Question: which share of In replaced by Al gives In6WO12 (R-3) a lattice parameter c of 8.133 Å, within 0.050 Å? It is answered by runs with PBE in VASP 6.6.1. Runs can be done only at 0, 16.7, 50, 83.3 and 100 %.

The first run, at 83.3 %, gives 8.284 Å.
One run cannot tell which way lowers the value, so the next is at 100 %. It gives 8.128 Å.
That result is close enough to the target of 8.133 Å, and the search stops after two runs.
Exactly 8.133 Å would lie near 99.5 %, interpolated between the runs.